Finding the pressure that gives ScSb (rock salt) a chosen linear thermal expansion coefficient at 300 K

For ScSb (rock salt), a linear thermal expansion coefficient at 300 K of 13.63 ×10⁻⁶/K is targeted, with a tolerance of 0.30 ×10⁻⁶/K. The pressure is varied, and each setting is calculated with PET-OMAD-S in UPET 0.3.1. Runs could be carried out at 0, 1.5, 3 and 4.5 GPa and at no other setting.

Starting at 3 GPa, the calculation returns 8.27 ×10⁻⁶/K. This value is too low. A single run does not show which way to go, so a second run is made at 4.5 GPa. It gives 8.11 ×10⁻⁶/K. The last step went the wrong way. The next run is at 1.5 GPa, on the other side. It gives 10.70 ×10⁻⁶/K. The result moved toward the target without reaching it. A run further along, at 0 GPa, gives 13.47 ×10⁻⁶/K. The result meets the target of 13.63 ×10⁻⁶/K within the tolerance. No further run is needed, and the search ends after four runs.